Our target is an electron affinity of 4.98 eV, within 0.06 eV, among 13 films that contain phosphorus. Candidates are calculated one at a time with PBEsol in SIESTA 5.4.2. We used structures that had previously been relaxed with r2SCAN.

Each candidate's band gap is already available from earlier calculations, and we list these values here.

```
candidate,crystal structure,film,band gap (eV)
Al5As3P2(100),I-4m2,5.9 Å,0.3
NaSnP(11-20),P6_3mc,5.9 Å,1.0
B2PN(11-20),R3m,8.7 Å,0.2
AlGaIn2P4(010),Cm,6.0 Å,0.6
Al3AsPN(010),Imm2,7.4 Å,0.7
Al2SbP(11-20),P3m1,14.3 Å,0.7
BP(10-10),wurtzite,8.3 Å,0.7
AlGa3InP5(11-20),R3m,7.8 Å,1.3
Al2In2P3N(11-20),P3m1,3.8 Å,2.1
In3AsPN(11-20),P3m1,6.0 Å,0.5
AlGa2As2P(010),Cm,5.9 Å,0.4
In3AsP2(11-20),P3m1,6.3 Å,0.6
In5P3N2(11-20),R3m,7.8 Å,0.7
```

Among films that contain phosphorus, a larger band gap has mostly gone together with a smaller electron affinity in earlier results. This trend guides which candidate we try next. For Al3AsPN(010), the first candidate, we obtain 3.96 eV. Since the value is too low, the next candidate should have a smaller band gap. We chose Al5As3P2(100), with 0.3 eV, and found 4.99 eV. This meets the target of 4.98 eV within the tolerance, so the search ends with this crystal.